From 9 crystals that contain phosphorus, a crystal with a band gap of 1.451 eV, within 0.060 eV, was sought. Each candidate was calculated individually with mBJ in VASP 6.6.1. These calculations were performed on structures previously relaxed with PBEsol. The table below lists the mean atomic mass, known in advance for each candidate.

```
candidate      structure  mean atomic mass (u)
Ga6SbAsP4             Cm                    62
Al3In3Sb3As2P         Cm                    81
Al3In3SbAs2P3         Cm                    66
AlGa2P3            I-4m2                    43
B2SbP                R3m                    44
Ni3P2O8           P2_1/c                    28
GaAlP2              P3m1                    40
GaBP2              P-4m2                    36
Al5B2P7             Imm2                    27
```

Candidates were selected using the trend found earlier for crystals that contain phosphorus: a higher mean atomic mass mostly came with a smaller band gap.

The initial candidate, AlGa2P3, gave a band gap of 2.422 eV. The next candidate, Ga6SbAsP4, was chosen for its higher mean atomic mass of 62 u, because the previous value was too high. It gave 1.676 eV. A straight line through the last two results placed the target at a mean atomic mass of about 68 u. Of the remaining candidates, Al3In3SbAs2P3 came closest (66 u) and gave 1.470 eV. With this result, the crystal that was looked for had been found.